We sought the biaxial strain in the (0001) plane at which the volume per atom of Mg2ZnCdO4 (P3m1) reaches 13.2 Å³ within 0.1 Å³, using optPBE-vdW calculations in VASP 6.6.1. Calculations are available only at the following settings: -1.2, 0, +1.2 and +2.4 %.

The first setting, 0 %, gives a value of 13.4 Å³. Because stretching a crystal usually gives it more volume, a value that is too high indicates on which side the target lies. The next run was therefore made at -1.2 % and yielded 13.2 Å³. The tolerance is thus satisfied, and the search terminates after two runs.